For Sr2TiRuO6 (P4/mmm), the mean nearest-neighbour distance depends on the biaxial strain in the (001) plane. This search finds the biaxial strain in the (001) plane that gives a mean nearest-neighbour distance of 2.134 Å, within 0.001 Å. The calculations are done with PBE in VASP. The available settings are limited to -0.8, 0, +0.8 and +1.6 %.

The starting setting is 0 %. The calculated value there is 2.123 Å.

The current value is too low. It is known that stretching a crystal usually moves its atoms apart. The search therefore moves to +1.6 %, which gives 2.134 Å.

The result matches the target of 2.134 Å within the tolerance. No further runs are needed.